The aim is to find the pressure at which the density of Co3RuSi8 (C2/m) comes to 5.40 g/cm³, within 0.03 g/cm³, using PBE calculations in VASP 6.6.1. The accessible settings are limited to 0, 5, 10 and 20 GPa, and no intermediate values can be run.

The first run, at 20 GPa, gives 5.69 g/cm³. Because pressure raises the density, a value that is too high indicates which side to search next. The choice is 10 GPa, giving 5.46 g/cm³. Right direction, but not far enough yet. At 0 GPa, further along, the result is 5.19 g/cm³. Since the results at 0 GPa and 10 GPa bracket the target, 5 GPa is tried next and gives 5.33 g/cm³. Since 5 GPa and 10 GPa are adjacent settings whose results enclose the target of 5.40 g/cm³, no further setting can be tried, and neither result is within the tolerance. The closest value is 5.46 g/cm³, from 10 GPa. By linear interpolation, the target would be reached at about 7.7 GPa.